**Finding the pressure at which Ta2N (P-3m1) reaches a target density**

We want the pressure at which Ta2N (P-3m1) has a density of 17.87 g/cm³. A tolerance of 0.20 g/cm³ is allowed. The runs use r2SCAN+rVV10 in the unnamed plane-wave code. Only -2, -1, 0, 0.9, 2.1, 3, 4.5, 7, 9, 15, 22.5, 30, 50, 75 and 100 GPa can be used as settings.

Starting at 4.5 GPa gives 15.92 g/cm³. So far the value is too low. Physics helps here: pressure raises the density. The next run therefore uses 30 GPa and gives 17.07 g/cm³. Draw a straight line through the last two points. It hits the target near 47.74 GPa. The next run is at 50 GPa and gives 17.83 g/cm³. The tolerance is met, and no further run is needed.

The table sums up the runs. The rows follow the order of calculation.

| pressure (GPa) | density (g/cm³) |
|---|---|
| 4.5 | 15.92 |
| 30 | 17.07 |
| 50 | 17.83 |